# Choosing the biaxial strain in the (0001) plane for a wanted mean nearest-neighbour distance of AlIn5N6 (P3m1)

Target: a mean nearest-neighbour distance of 2.098 Å for AlIn5N6 (P3m1), within 0.001 Å. The biaxial strain in the (0001) plane is varied in PBEsol+D3 runs with SIESTA. Settings are limited to -1.5, -0.75, 0, +0.75 and +1.5 %.

The search starts at 0 %, which gives 2.092 Å. Stretching a crystal usually moves its atoms apart. With the current value too low, the next setting is +1.5 %, which yields 2.104 Å. Drawing a straight line through the last two results puts the target near +0.75 %. The closest available setting is +0.75 %, which gives 2.098 Å. This meets the target of 2.098 Å within tolerance, and no further runs are needed.

In order of execution, the runs described above were:

```
strain (%)  mean nearest-neighbour distance (Å)
0                                         2.092
1.5                                       2.104
0.75                                      2.098
```